**Finding the biaxial strain in the (001) plane that gives Al2CuAg (P2/m) a target in-plane stress**

Using VASP 6.6.1 with rev-vdW-DF2, we search for the biaxial strain in the (001) plane at which Al2CuAg (P2/m) has an in-plane stress of -1.36 GPa, to within 0.20 GPa. Runs can be done at -2.4, -1.2, +1.2 and +2.4 %, but not at any setting in between or beyond.

A first calculation at +2.4 % yields 2.38 GPa. Physics helps here: more stretching needs more tensile stress. As the current value is too high, we move to +1.2 %. The result is 1.25 GPa. From a straight line through the two latest results, the target should be reached at about -1.6 %. Running at -1.2 %, the nearest option, gives -1.48 GPa. That falls close enough to -1.36 GPa, and the search is done.